The biaxial strain in the (0001) plane that brings the mean nearest-neighbour distance of CrSe2 (P6_3/mmc) to 2.3807 Å ± 0.0020 Å is sought, using LDA in CP2K. Permitted settings for the runs are -2, -1, 0, +1 and +2 %. Intermediate values are not available.

Starting at 0 % gives 2.3872 Å.

The value is too high. Since stretching a crystal usually moves its atoms apart, the next run uses -1 %, which gives 2.3798 Å.

The result lies within the tolerance, and no further runs are needed.